Among 12 crystals of space group P4/mmm, we look for a maximum zone-centre phonon frequency without LO shift of 827 cm⁻¹, within 30 cm⁻¹, by computing one candidate at a time with LDA in the unnamed plane-wave code.

We list the mean nearest-neighbour distance of all candidates, taken from earlier calculations, in the table below.

| candidate | mean nearest-neighbour distance (Å) |
|---|---|
| HfSnO4 | 2.175 |
| Li2TaNbO6 | 2.104 |
| Rb2TaNbO6 | 2.160 |
| FeCo2Ni | 2.430 |
| ZnAg | 2.665 |
| Na2TaNbO6 | 2.117 |
| ScAl2BiO6 | 1.959 |
| K2TaNbO6 | 2.139 |
| ZrHfO4 | 2.168 |
| Cs2TaNbO6 | 2.198 |
| SrCaZr2O6 | 2.204 |
| ZnNiCu2 | 2.470 |

The choice of candidates follows a trend seen in earlier results for crystals of space group P4/mmm. In these, a larger mean nearest-neighbour distance usually comes with a lower maximum zone-centre phonon frequency without LO shift.

The first candidate is ScAl2BiO6, whose maximum zone-centre phonon frequency without LO shift comes out at 900 cm⁻¹. The result lies above the target, which points to Li2TaNbO6 with its larger mean nearest-neighbour distance of 2.104 Å. It yields 930 cm⁻¹. With Li2TaNbO6, the value moves the wrong way, which shows that factors besides the mean nearest-neighbour distance matter. We proceed with further candidates. Since the result is too high, the next candidate has a larger mean nearest-neighbour distance. HfSnO4 (2.175 Å) gives 671 cm⁻¹. A linear estimate from the last two results places the target near a mean nearest-neighbour distance of 2.132 Å. The nearest remaining candidate, K2TaNbO6 with 2.139 Å, yields 849 cm⁻¹. With this result inside the tolerance, the search identifies this crystal and concludes after four runs.